## Determination of the biaxial strain in the (001) plane at which VH2 (fluorite) attains a given volume per atom

The question to be answered is at which biaxial strain in the (001) plane the volume per atom of VH2 (fluorite) reaches 6.114 Å³, within 0.006 Å³. It is answered by calculations with PBE in VASP. Only a limited set of settings is available for the calculations, namely -1.5, -1, -0.5 and 0 %.

The first run, at 0 %, gives 6.230 Å³. It is known that stretching a crystal usually gives it more volume. With the current value too high, the setting is therefore moved to -1 %, and 6.155 Å³ is obtained. Drawing a straight line through the two most recent results places the target at about -1.55 %. The calculation is carried out at -1.5 %, the setting closest to this, giving 6.118 Å³. The required value, 6.114 Å³, is reproduced within the tolerance, and the search is concluded.